### Na3Sb (P6_3/mmc): determination of the biaxial strain in the (0001) plane required for a specified strain normal to the plane

This memo sets out a search for the biaxial strain in the (0001) plane giving Na3Sb (P6_3/mmc) a strain normal to the plane of −0.26 % within 0.03 %, using PBEsol calculations in the unnamed plane-wave code. Only the settings -1.5, -0.75, +0.75 and +1.5 % are available for calculation.

We began at −0.75 %, which gives 0.15 %.
The value so far is too high. Since a crystal that is stretched in a plane usually gets thinner across it, the next setting is +1.5 %, on the side this indicates. It gives −0.26 %.
This meets the target of −0.26 % within tolerance. The search is complete after two runs.